Screening point defects in crystals that contain arsenic by substitution energy

The task is to find, among 8 point defects in crystals that contain arsenic, a crystal with a substitution energy of −2.13 eV, to within 0.05 eV. Each candidate is calculated separately with PBEsol in CP2K 2026.2.

The following table gives the distance to the site's neighbours of the candidates, taken from earlier calculations.

\begin{tabular}{lrrr}
\hline
candidate & crystal structure & defect & mean distance to neighbours (Å) \\
\hline
As3P & R-3m & Si-doped, cell of 32 atoms & 2.4787 \\
PtAs2 & Pa-3 & Pd-doped, cell of 24 atoms & 2.5083 \\
AlIn2AsP2 & P3m1 & Si-doped, cell of 24 atoms & 2.5546 \\
In2AsN & R3m & O-doped, −2\% biaxial strain in the (0001) plane, cell of 28 atoms & 2.3239 \\
InAs & wurtzite & Ga-doped, cell of 36 atoms & 2.5105 \\
ZrHfSbAs & P6\_3mc & Ta-doped, cell of 32 atoms & 2.7662 \\
Al2Ga2BiAs3 & Pm & P-doped, cell of 32 atoms & 2.4340 \\
CaCuAs & P6\_3/mmc & Te-doped, cell of 24 atoms & 2.5506 \\
\hline
\end{tabular}

Among point defects in crystals that contain arsenic, a larger distance to the site's neighbours has mostly gone with a higher substitution energy in earlier results. The search uses this to choose candidates.

1. For Ga-doped InAs, the first candidate, the calculation gives −0.10 eV.
2. This is too high, so the next candidate has a smaller distance to the site's neighbours: O-doped In2AsN, with 2.3239 Å. It gives −2.15 eV.

This is the crystal the search was looking for.